**Selection of sheets that contain sulfur by effective hole mass**

The aim is to identify, among 10 sheets that contain sulfur, a crystal whose effective hole mass is 1.96 mₑ within 0.07 mₑ. Calculations with r2SCAN in VASP 6.6.1 are performed on one candidate at a time. The calculations rest on crystal structures obtained beforehand by relaxation with r2SCAN+D3(BJ).

Previous calculations have established the minimum direct gap of each candidate, and these values are summarized in the table.

| candidate | form | minimum direct gap (eV) |
|---|---|---|
| Ga2SeS | 2 layers | 2.3 |
| ZrS2 | 3 layers | 2.0 |
| ZrHfSe2S2 | single layer | 1.1 |
| Hf3SeS5 | single layer | 2.1 |
| W2Se3S | single layer | 1.7 |
| Mo2TeSe2S | single layer | 1.5 |
| ZrSeS | single layer | 1.6 |
| Sn2SeS3 | single layer | 1.5 |
| Sn3Se4S2 | single layer | 1.2 |
| ZrHf2Se2S4 | single layer | 1.3 |

In sheets that contain sulfur, a larger minimum direct gap has usually been associated with a larger effective hole mass. This observation, limited to sheets that contain sulfur, guides the order in which candidates are examined.

1. The search begins with ZrSeS, for which the calculation gives 0.23 mₑ.
2. As the result is too low, Ga2SeS is chosen next, its minimum direct gap of 2.3 eV being larger. It produces 3.50 mₑ.
3. A linear estimate based on the last two calculations gives a minimum direct gap of approximately 2.0 eV. The search continues with ZrS2, whose minimum direct gap of 2.0 eV is the nearest available, and obtains 2.01 mₑ.

The result matches the target of 1.96 mₑ, so this crystal is the one sought, found after three runs.